Biaxial strain in the (0001) plane needed for a target volume per atom in Al2O3 (R-3c)

Task: find the biaxial strain in the (0001) plane at which the volume per atom of Al2O3 (R-3c) reaches 8.40 Å³, within 0.01 Å³. Calculations with LDA in CP2K. Runs are available only at 0, +0.8, +1.6 and +2.4 %.

Start at 0 %. Result: 8.31 Å³. Value so far is too low. Since stretching a crystal usually gives it more volume, the next setting is +1.6 %, which gives 8.51 Å³. From a linear fit to the last two runs, target near +0.72 %. Closest setting +0.8 % gives 8.41 Å³. The result is close enough to 8.40 Å³. Search ends.